Which pressure gives Ge2Sb2Te5 (P-3m1) a lattice parameter c of 16.65 Å? The tolerance is 0.03 Å. Runs with rev-vdW-DF2 in Quantum ESPRESSO settle this. Only the settings 0, 1.5, 3 and 4.5 GPa are available for runs.

Run one is at 0 GPa. It gives 17.11 Å. The result up to now is too high. The relevant fact is that pressure usually shortens the lattice parameters. This points toward 1.5 GPa. At 1.5 GPa the value is 16.84 Å.

A straight line through the last two runs reaches the target at about 2.6 GPa. The nearest available setting is 3 GPa. It gives 16.64 Å. This value counts as a match for the target of 16.65 Å. The search ends here.